**Targeting a prescribed lattice parameter a of VMoN2 (P4/mmm) via the pressure**

For VMoN2 (P4/mmm), the pressure required for a lattice parameter a of 2.957 Å within 0.001 Å is located by successive PBEsol runs in Quantum ESPRESSO. Calculations are available only at the following settings: 0, 3, 6 and 9 GPa.

The search starts at 9 GPa, giving 2.950 Å.

It is known that pressure usually shortens the lattice parameters. As the value so far is too low, the search moves to 6 GPa, which gives 2.957 Å.

This meets the target of 2.957 Å within tolerance, and the search stops.